# Picking one of the crystals that contain cadmium by its band gap

In this example we search among 12 crystals that contain cadmium. The goal is a band gap of 2.99 eV, within 0.09 eV. We run PBE+D4 calculations in CP2K, one candidate after another.

We already know the formation energy for every candidate from earlier calculations. Here they are.

| candidate | structure | formation energy (eV/atom) |
|---|---|---|
| ZnCd3Te2S2 | Cmm2 | -0.5364 |
| CdAg2 | P6_3/mmc | 0.0639 |
| Zn3CdS4 | Amm2 | -0.8277 |
| Mg3CdSe2S2 | Cm | -1.1888 |
| Zn2CdSe2S | I-4m2 | -0.7133 |
| MgZn2CdO4 | Amm2 | -1.5897 |
| Mg4Zn3CdTe8 | R3m | -0.6521 |
| CaCdBr4 | P2/m | -1.7013 |
| Cd2PCl | P3m1 | -0.3573 |
| CdHgTeS | Pmm2 | -0.3198 |
| CdS5 | Pmn2_1 | -0.0950 |
| CdSe | wurtzite | -0.5519 |

The formation energy is a good guide here. For crystals that contain cadmium, earlier results show that a higher formation energy mostly means a smaller band gap. We choose candidates with this in mind. We start with Zn3CdS4. The calculation gives 1.76 eV. The value lies below the target. The next candidate should have a lower formation energy. CaCdBr4 has -1.7013 eV/atom, and it gives 2.98 eV. That is a match. The crystal meets the target of 2.99 eV, and the search ends after two runs.